## A target density among crystals of space group Immm

Which of 10 crystals of space group Immm reaches a density of 11.1 g/cm³, within 0.2 g/cm³? We answer this with MACE-MPA-0 in MACE, calculating one candidate at a time. We already know the mean atomic mass of every candidate, as the following table shows.

| candidate | mean atomic mass (u) |
|---|---|
| WB4 | 45 |
| TiTa2C3 | 74 |
| SiGeSn6O16 | 45 |
| Zn3Ga | 66 |
| ZrSn3O8 | 48 |
| Zr2TiN3 | 45 |
| HfMoGe2 | 105 |
| NiRh2 | 88 |
| ZrNb2N3 | 53 |
| Y2ScIn2N5 | 52 |

The search draws on a trend from earlier results: crystals of space group Immm with a higher mean atomic mass mostly have a higher density.

We start with ZrNb2N3, whose density comes out as 7.7 g/cm³. Since the value is too low, we move to a higher mean atomic mass and calculate NiRh2 (88 u), which yields 11.0 g/cm³. With 11.0 g/cm³, NiRh2 meets the target of 11.1 g/cm³. The search takes two runs.